We searched 11 crystals of space group R3m that contain tellurium for one with an effective electron mass of 0.404 mₑ, within 0.010 mₑ, calculating the effective electron mass of each candidate in turn with r2SCAN in the unnamed code.

Before the search began, we collected the minimum direct gap of each candidate from earlier calculations, as shown in the table.

```
candidate    minimum direct gap (eV)
Mg2Cd2HgTe5                     0.91
ZnAlSbTe                        1.62
Mg2ZnCd2Te5                     1.57
Zn2TeSe                         1.04
ZnBe3Te2S2                      2.14
MgCd4Te5                        1.39
Zn5Te3S2                        0.79
ZnPbTe2                         1.62
Be3CdTe2S2                      1.81
Mg2Zn3TeSe4                     1.13
Al4CdAs4Te                      1.27
```

The choice of the next candidate followed earlier results for crystals of space group R3m that contain tellurium, in which a larger minimum direct gap was mostly accompanied by a larger effective electron mass.

First, Zn5Te3S2 was calculated, giving an effective electron mass of 0.163 mₑ.

With the result too low, we chose ZnAlSbTe, whose minimum direct gap of 1.62 eV was larger. Its calculation gave 0.144 mₑ.

ZnAlSbTe did not follow the rule of thumb, and its result ended further from the target. The minimum direct gap therefore did not fully decide the outcome, and we carried on. Because the last result was too low, ZnBe3Te2S2, with a larger minimum direct gap of 2.14 eV, was calculated next and gave 0.396 mₑ.

This crystal met the requirement, and no further candidates were checked.